The aim is a lattice parameter a of 3.7816 Å for Sn2Se3S (P3m1), within 0.0030 Å, and the pressure needed for it is determined by calculation (PBE+D3(BJ), CP2K 2026.2). For this question, results can be obtained at 0, 1.5, 3, 4.5 and 6 GPa only.

A first run was made at 0 GPa, giving 3.8342 Å. With the value so far being too high, the search is moved towards 1.5 GPa, because pressure usually shortens the lattice parameters. This run gives 3.8158 Å. A straight line through the last two runs reaches the target at about 4.3 GPa. The nearest available setting, 4.5 GPa, was run next and gave 3.7824 Å. The result lies within the tolerance of the target, and no further runs are made. In total, three runs were required.